Calculations with PBE, run in VASP, are used to find the strain along [100] under uniaxial stress at which EuFe2AsP (I4mm) has a mean nearest-neighbour distance of 2.3944 Å to within 0.0006 Å. Runs can be performed only at -2.4, -1.6, -0.8 and 0 %.

At 0 %, the first result is 2.4054 Å. So far the value is too high. It is known that stretching a crystal usually moves its atoms apart. Accordingly, −0.8 % is tried next and gives 2.4015 Å.

Drawing a straight line through the last two results gives about −2.26 %, so the next run is at −2.4 %, the nearest setting. It gives 2.3944 Å. That is close enough to 2.3944 Å, and the search finishes here.